Among 9 crystals that contain silicon, we seek one whose effective electron mass equals 0.276 mₑ within 0.010 mₑ. The effective electron mass is computed with rSCAN in VASP 6.6.1, for a single candidate per run. The calculations used structures that had first been relaxed with r2SCAN.

The following table gives, for each candidate, the minimum direct gap as found in earlier calculations.

```
candidate,structure,minimum direct gap (eV)
MgZnSi2O6,Cm,2.4
HfSi2CO8,P3,5.4
CsLaSi2O6,P4/mmm,2.1
SiGeSn2O8,Pmmm,2.0
Si2SnN4,P2_1/m,2.8
SiGeP2O,P2_1,1.8
HfSi3Ge2N8,C2,2.6
SiGeN2O,P2_1,4.4
HfAl4Si2GeO14,Cm,4.7
```

Among crystals that contain silicon, a larger minimum direct gap mostly goes with a larger effective electron mass, as earlier results show. We use this to choose which candidate to calculate.

The first candidate is SiGeSn2O8. Its effective electron mass comes out as 0.249 mₑ.

The result is below the target. We therefore choose a candidate with a larger minimum direct gap, namely MgZnSi2O6 (2.4 eV), and obtain 0.385 mₑ.

Linear estimate from the last two points: a minimum direct gap of about 2.1 eV. The closest remaining candidate is CsLaSi2O6, at 2.1 eV, and it yields 0.271 mₑ.

This value matches the target of 0.276 mₑ, so the crystal is the one sought, and we stop here.